Let's find which biaxial strain in the (0001) plane brings the band gap of Ga4Se3S (P3m1) to 1.51 eV, within 0.04 eV. The calculations use rev-vdW-DF2 in VASP. We can only run the calculation at a fixed set of settings, namely -4.5, -3, -1.5 and 0 %.

Starting at 0 %, the result is 0.70 eV.

So the opening run was at the edge of the range, and it gave too low a value. There is no room to go further out, which means every remaining candidate is on one side. We take -1.5 % next and get 1.04 eV.

Using a straight line through the two latest runs, we'd expect the target at about -3.6 %. We run the nearest setting, -3 %, and get 1.37 eV.

The last step helped but didn't get us there, so we push on to -4.5 %, which gives 1.51 eV.

Since this is within the tolerance of the target value, there is no need for another run.